## Identifying a crystal with a required maximum zone-centre phonon frequency without LO shift among crystals of three elements

This section describes a search among 10 crystals of three elements for a maximum zone-centre phonon frequency without LO shift of 298 cm⁻¹ (tolerance 8 cm⁻¹). Candidates were calculated sequentially with Stillinger-Weber in LAMMPS.

Each candidate's bulk modulus is already known from earlier calculations, and the values are tabulated as follows.

```
candidate	bulk modulus (GPa)
Cd6Te5S (P-4m2)	45.2
CdHg2Se3 (C222)	52.2
ZnHg2S3 (I-4m2)	74.6
Hg3Te2S (I-4m2)	48.8
ZnCd3Se4 (Cm)	57.4
Cd2HgTe3 (I-4m2)	42.5
CdHg4Se5 (Imm2)	52.0
Cd2TeSe (R3m)	47.4
Zn3HgTe4 (Cm)	52.7
Zn5Cd3S8 (P3m1)	81.9
```

Earlier results for crystals of three elements show that those with a higher bulk modulus mostly have a higher maximum zone-centre phonon frequency without LO shift, and this trend was used to guide the choice of candidates.

1. The first calculation, for CdHg4Se5, yields a maximum zone-centre phonon frequency without LO shift of 239 cm⁻¹.
2. The result is under the target, so we moved to ZnCd3Se4, a crystal with a higher bulk modulus (57.4 GPa). Its value is 303 cm⁻¹.

The search thus ends with this crystal, whose value agrees with the target of 298 cm⁻¹ within the tolerance.